### Which biaxial strain in the (11-20) plane gives Li3Al2 (R-3m) the wanted mean nearest-neighbour distance

The aim is the biaxial strain in the (11-20) plane at which the mean nearest-neighbour distance of Li3Al2 (R-3m) comes to 2.728 Å, within 0.001 Å. The runs use MACE-MPA-0 in MACE. The accessible settings are limited to 0, +1.2, +2.4 and +3.6 %.

At 0 %, the first run yields 2.715 Å.
The value so far is too low. Since stretching a crystal usually moves its atoms apart, the next run uses +2.4 %, which gives 2.728 Å.
That result meets the target of 2.728 Å within the tolerance. The search stops after two runs.